Among 12 crystals that contain selenium, we look for one whose minimum direct gap lies within 0.050 eV of 1.504 eV. The calculations use GPAW at the WC level, one candidate at a time. These calculations start from structures that had already been relaxed with r2SCAN. Below, the candidates are listed together with their mean atomic mass, which is known beforehand.

\begin{tabular}{lrr}
\hline
candidate & structure & mean atomic mass (u) \\
\hline
Cd3HgSe2S2 & P3m1 & 95.0 \\
InTlSe2 & I4/mcm & 119.3 \\
Pb2SeS & P4/nmm & 131.4 \\
SnPb2Te2Se & Imm2 & 144.5 \\
ZnHgSeS & P3m1 & 94.3 \\
CuBSeS & P-4 & 46.3 \\
Ca4Te3Se & P-4m2 & 77.8 \\
Al2Se3 & R3 & 58.2 \\
Zn4Te3Se & P-4m2 & 90.4 \\
ZnCd6Te6Se & Cm & 113.2 \\
MgCd6Te6Se & Cm & 110.2 \\
Mg3ZnSe4 & P4/mmm & 56.8 \\
\hline
\end{tabular}

The choice of candidate is guided by earlier results for crystals that contain selenium: in these, the mean atomic mass and minimum direct gap mostly move in opposite directions, so a higher mean atomic mass points to a smaller minimum direct gap.

For the first candidate, Zn4Te3Se, the result is 0.962 eV. The last result is short of the target, so the search moves to Al2Se3, which has a lower mean atomic mass (58.2 u). It returns 1.025 eV. The result lies below the target. We therefore move to a lower mean atomic mass and try CuBSeS (46.3 u), which gives 1.513 eV. The value is close enough to 1.504 eV, so this is the crystal required.